## Finding the biaxial strain in the (001) plane at which HfSn3Se8 (I-42m) has the required in-plane stress

At which biaxial strain in the (001) plane does the in-plane stress of HfSn3Se8 (I-42m) reach 1.52 GPa, within 0.20 GPa? This is answered with PET-OMAD-S calculations in UPET. The accessible settings are limited to -1.5, -0.75, +0.75 and +1.5 %, and no intermediate values can be run.

The first run, at -1.5 %, gives -1.68 GPa.

Because more stretching needs more tensile stress, a value that is too low indicates which side to search next. The choice is -0.75 %, giving -0.77 GPa.

Right direction, but not far enough yet. At +0.75 %, further along, the result is 0.78 GPa.

Drawing a straight line through the last two results points to about +1.47 %. At +1.5 %, the nearest setting available, the result is 1.54 GPa.

This is within the tolerance of the target, and the search ends.